This study addressed the share of C replaced by Ge required for a volume per atom of 21.2 Å³ in SiC (wurtzite), within 0.5 Å³. The volume per atom was calculated with PET-MAD-S 1.6 using UPET 0.3.1. Only the settings 0, 25, 50, 75 and 100 % were available for the calculations.

The search began at 50 %, which gave 15.1 Å³. As the value lay below the target and its dependence on the setting was not yet known, a second point at 100 % was calculated. It gave 21.4 Å³. The target of 21.2 Å³ was thus met within the tolerance, and no further runs were made. Interpolation between the runs indicated that exactly 21.2 Å³ would be reached at about 98.4 %.